## Formation energy across crystals of three elements: searching for a target value

The question is which of 11 crystals of three elements has a formation energy of -1.121 eV/atom, within 0.050 eV/atom. The formation energy is calculated with SevenNet-0 in SevenNet, one candidate at a time. The mean atomic mass is already known for every candidate, as listed below.

```
candidate         structure  mean atomic mass (u)
VMnBi2                P-3m1                   131
Al4Sb3P                Amm2                    63
CuSbF4                 R-3m                    44
Ba3LiN             P6_3/mmc                    87
Na2PdH2              I4/mmm                    31
Mg3ZnSe4               Cmmm                    57
Rb2Co3S4               Fmmm                    53
Co5Ir3Mo8              Fmm2                   102
ZrSi4Ge5              I-4m2                    57
KBaH3      cubic perovskite                    36
AlBN2                    C2                    16
```

Earlier results for crystals of three elements show that those with a higher mean atomic mass mostly have a higher formation energy. That is a useful guide when choosing the next candidate.

1. The calculation for Al4Sb3P, the first candidate, gives -0.245 eV/atom.
2. That is too high, so the next candidate should have a lower mean atomic mass: AlBN2, with 16 u. It gives -1.133 eV/atom.

AlBN2 meets the target with -1.133 eV/atom, after two runs.